Progress on adjusting biaxial strain in the (001) plane to bring the volume per atom of AlGaO3 (Cm) to a target value

The question for AlGaO3 (Cm) is at which biaxial strain in the (001) plane its volume per atom reaches 10.20 Å³, within 0.02 Å³. We answer it with PBEsol calculations in the unnamed code. We can run the calculation at -0.75, 0, +0.75 and +1.5 %, but not at settings between these values.

A first run at 0 % yields 9.99 Å³. Our current value was too low. Physics helps here: stretching a crystal usually gives it more volume. That fixes the side of the next setting, +0.75 %, and the run there gave 10.10 Å³.

The last two runs define a straight line that crosses the target at about +1.43 %. At +1.5 %, the closest setting we can use, the result is 10.21 Å³. This result is inside the tolerance, so the search is complete.